Which of these 10 crystals of space group P4/mmm has a mean nearest-neighbour distance of 2.133 Å, within 0.040 Å? To find out, we calculate the mean nearest-neighbour distance candidate by candidate, with PBE+D3 in SIESTA.

For every candidate the mean atomic mass is known in advance, as listed below.

```
candidate  mean atomic mass (u)
Mg5ZnO6                    23.6
Rb5PI2                     89.0
Mg5ZnS6                    31.6
CsLiZnF4                   40.2
CsNaF2                     48.5
MgZn2CdO4                  41.4
CsRbF2                     64.1
Rb2ClF                     56.3
K2SrH2Br2                  46.8
Mg5ZnSe6                   55.1
```

Among crystals of space group P4/mmm, a higher mean atomic mass has mostly gone together with a larger mean nearest-neighbour distance in earlier results. This helps us decide which candidate to try next.

We start the search with Mg5ZnS6 and obtain 2.577 Å. That lies above the target, so we look for a lower mean atomic mass. The choice is Mg5ZnO6, whose mean atomic mass is 23.6 u, and the result is 2.113 Å. Since this falls within the tolerance, this crystal is the answer, found after two runs.